The strain normal to the plane of TaReTe2S2 (P3m1) as a function of biaxial strain in the (0001) plane

We look for the biaxial strain in the (0001) plane at which the strain normal to the plane of TaReTe2S2 (P3m1) reaches -0.310 %, within 0.070 %, using PBE+D3(BJ) in GPAW. We can run at -1.5, -0.75, +0.75 and +1.5 % only.

At -1.5 %, the first result is 0.774 %.

The value so far is too high. Since a crystal that is stretched in a plane usually gets thinner across it, the next run uses -0.75 %, which gives 0.384 %.

Next, a linear estimate: about +0.58 %. The nearest available setting is +0.75 %, and it gives -0.301 %.

Target reached: +0.75 % gives -0.301 %, using three runs in total.